For MgZn2CdS4 (P3m1), the aim is a transverse strain of 0.154 % within 0.050 %, reached by varying the strain along [11-20] under uniaxial stress. The runs use PBE in Quantum ESPRESSO 7.5. Runs can be carried out at -1.5, -0.75, +0.75 and +1.5 %, and at no other setting.

The opening run is made at +0.75 % and gives -0.249 %. It is known that a crystal that is stretched in one direction usually shrinks across it. As the result so far is too low, the search moves to -0.75 %, where the value is 0.167 %. The result therefore matches the target of 0.154 % within the tolerance, and no further runs are needed.